Our question: at what strain along [11-20] under uniaxial stress does the volume per atom of ZrTa5C6 (P-3m1) reach 11.51 Å³, within 0.01 Å³? We answer it with r2SCAN calculations in the unnamed plane-wave code. Keep in mind that we cannot pick any setting we like. Runs exist for -1, 0, +1 and +2 % and nothing else.

We start at 0 %. The result is 11.39 Å³.

Physics tells us that stretching a crystal usually gives it more volume. The value is too low, so we step to +2 %. The result is 11.51 Å³. That is within the tolerance, so the search ends.